We sought the strain along [1-100] under uniaxial stress at which the minimum direct gap of Bi2Te2Se (R-3m) reaches 0.545 eV, within 0.006 eV. The minimum direct gap was calculated with r2SCAN+D3(BJ) in the unnamed plane-wave code. Only -1.5, -0.75, 0, +0.75 and +1.5 % are available as settings for the runs.

We started at −1.5 %. This gives 0.587 eV.

Since the first run used an extreme setting and came out too high, the search could only continue in one direction. 0 % was next and gave 0.546 eV.

The target was 0.545 eV, and this result is within the tolerance. The search ended after two runs.